# Finding the strain along [010] under uniaxial stress that gives Al8AsP7 (Pmm2) the wanted mean nearest-neighbour distance

At what strain along [010] under uniaxial stress does the mean nearest-neighbour distance of Al8AsP7 (Pmm2) come to 2.402 Å, within 0.001 Å? This is settled by calculations with tblite using GFN1-xTB. In practice this question can only be addressed at -1, 0, +1 and +2 %, since these are the only settings at which runs are possible.

A calculation at 0 % provides the starting value of 2.397 Å. The result so far was too low, and since stretching a crystal usually moves its atoms apart, the next run used +1 %, which gave 2.400 Å. Drawing a straight line through the last two points suggests roughly +1.7 %, so the run is made at the nearest setting, +2 %, which yields 2.402 Å. Since this meets the target of 2.402 Å within the tolerance, the search ended here, having required three runs in all.